Calculations with PBEsol in VASP 6.6.1 are used to identify which of 10 crystals of space group Pm that contain iodine reaches a mean nearest-neighbour distance of 2.72 Å, within 0.05 Å, by taking the candidates one at a time. Each candidate's mean atomic mass, known beforehand, appears in the table that follows.

| candidate | mean atomic mass (u) |
|---|---|
| Au2PTe3I2 | 133 |
| Cs2Mg2I3Cl3 | 80 |
| MgZnCd2As2I2 | 90 |
| CsKAg4IBrCl4 | 79 |
| Ba2C2S2IN2Cl | 55 |
| Sb4Se3SI4 | 105 |
| Li4H8I3ClO4 | 26 |
| Cs2Mg2I3Br3 | 93 |
| Au2P3TeI2 | 109 |
| Li4H8IBr2ClO4 | 21 |

Since earlier results for crystals of space group Pm that contain iodine show that a higher mean atomic mass mostly goes with a larger mean nearest-neighbour distance, the mean atomic mass of each candidate serves as a guide in choosing which one to try.

Our first calculation is for Li4H8I3ClO4, and it returns a mean nearest-neighbour distance of 1.51 Å. The result falls short of the target. We therefore choose Sb4Se3SI4, with its higher mean atomic mass of 105 u, and the calculation gives 2.79 Å. Because the last value is too high, the next candidate should have a lower mean atomic mass. Cs2Mg2I3Br3, at 93 u, is chosen and yields 2.97 Å. The result for Cs2Mg2I3Br3 moved away from the target, against the rule of thumb, so the mean atomic mass is clearly not all that counts. The search continues nonetheless. Being above the target, the result points toward a lower mean atomic mass, so we calculate CsKAg4IBrCl4 (79 u) and find 2.72 Å. This crystal is therefore the one the search was looking for.